Here we search 11 crystals of space group R3m for a mean nearest-neighbour distance of 2.0011 Å, to within 0.0300 Å. Each candidate is calculated in turn with MACE-MPA-0, using MACE. For every candidate, the mean atomic mass is known in advance, as the table shows.

```
candidate   mean atomic mass (u)
Hf2Ta3V2C7                    78
Mg3ScAlO6                     22
SrTiO3                        37
CaTiO3                        27
Pt3Pb2TeS                    166
ScGa2InN4                     44
TiMoN                         53
GaCuSeO                       57
Ga2In3Sb4P                   100
Y2Pt2SbP                     120
Al2SbAs                       63
```

Earlier results for crystals of space group R3m show that those with a higher mean atomic mass mostly have a larger mean nearest-neighbour distance, which helps guide the choice. We start with Hf2Ta3V2C7. Its mean nearest-neighbour distance comes out at 2.2004 Å. That is too high, so a crystal with a lower mean atomic mass is next: ScGa2InN4, whose mean atomic mass is 44 u. It gives 2.1903 Å. Above target. Next is Mg3ScAlO6, chosen for its lower mean atomic mass (22 u), and it gives 1.9885 Å. That is a match, which ends the search after three runs.